Using PET-OMat-S in UPET 0.3.1, we look for the strain along [110] under uniaxial stress at which the mean nearest-neighbour distance of SnO2 (I4_1/amd) equals 2.0792 Å to within 0.0005 Å. Keep in mind that calculations are available only at -3, -2, -1 and 0 %, so the answer has to be one of these settings.

Starting at 0 %, we find 2.0867 Å. So far the result is too high. Recall that stretching a crystal usually moves its atoms apart. Following that, we try -2 % next and obtain 2.0793 Å. That is close enough to the target of 2.0792 Å, and the search ends after two runs.